Calculations with PET-OMat-S in UPET serve to locate the biaxial strain in the (010) plane at which Ta6NbC7 (Immm) reaches an in-plane stress of 6.583 GPa, within 1.000 GPa. Only the settings -2, -1, +1 and +2 % were available for the runs.

At −2 %, the first run yields −16.695 GPa. With the value too low, the choice of the next setting follows from the fact that more stretching needs more tensile stress. It is −1 %, with a result of −7.766 GPa. The last two runs, joined by a straight line, point to about +0.6 %. The run is made at +1 %, the nearest available setting, with a result of 6.741 GPa. That result lies close enough to 6.583 GPa, so no further run is needed.